We ask at which biaxial strain in its plane the mean nearest-neighbour distance of ZrTiTe2Se2 (single layer) reaches 2.683 Å within 0.001 Å, and answer this with PBE calculations in CP2K 2026.2. We compute this quantity only at 0, +0.75, +1.5 and +3 %.

The search begins at 0 %, which yields 2.678 Å. Because stretching a crystal usually moves its atoms apart and the present value is too low, we choose +0.75 % as the next setting. It gives 2.683 Å. The result meets the tolerance, and no further runs are needed.